The density of B2AsP (P-4m2) is to be brought to 3.08 g/cm³, with a tolerance of 0.06 g/cm³, by varying the share of B replaced by Al. All values are obtained from PBEsol calculations in Quantum ESPRESSO. Only a limited set of settings is available for the calculations, namely 0, 25, 75 and 100 %.

First, the calculation is carried out at 25 %. The result is 3.85 g/cm³.

As the result lies too high and one run gives no direction, a second calculation is carried out at 75 %. It yields 3.31 g/cm³.

Drawing a straight line through the two most recent results places the target at about 96 %. The calculation is carried out at 100 %, the setting closest to this, giving 3.07 g/cm³.

The required value, 3.08 g/cm³, is reproduced within the tolerance, and the search is concluded.

All runs described above are listed below in the order in which they were carried out.

| share replaced (%) | density (g/cm³) |
|---|---|
| 25 | 3.85 |
| 75 | 3.31 |
| 100 | 3.07 |